Question: which of 10 crystals of four elements has a volume per atom of 15.75 Å³, within 0.40 Å³? The volume per atom is calculated one candidate at a time with r2SCAN in VASP. Each candidate's mean atomic mass is known in advance, as follows:

| candidate | mean atomic mass (u) |
|---|---|
| HfNbW2Si4 (Pmm2) | 93.9 |
| La2TiAlSe6 (Fm-3m) | 82.6 |
| ZrTiV2Si8 (C222) | 38.8 |
| Zn4TeSe2S (Pm) | 72.4 |
| Ba3HfSnO7 (I4mm) | 68.4 |
| ZrSi2SnO8 (Pmmm) | 32.8 |
| CoNi2Pd3Si3 (P3m1) | 64.4 |
| NiCu2Ag3Sn2 (Pmm2) | 93.4 |
| HfVMnOs (F-43m) | 118.7 |
| Ta2V2Si7Ge (Imm2) | 61.1 |

Earlier results for crystals of four elements show that those with a higher mean atomic mass mostly have a larger volume per atom. This guides the choice of the next candidate.

Starting with Zn4TeSe2S: 23.31 Å³.

Above target. Next is ZrSi2SnO8, with a lower mean atomic mass of 32.8 u: 10.33 Å³.

Too low. CoNi2Pd3Si3, whose mean atomic mass is 64.4 u, is higher in mean atomic mass and gives 14.04 Å³.

Too low, so a crystal with a higher mean atomic mass is next: Ba3HfSnO7 (mean atomic mass 68.4 u). It gives 15.61 Å³.

The result is close enough to 15.75 Å³, and the search ends with this crystal.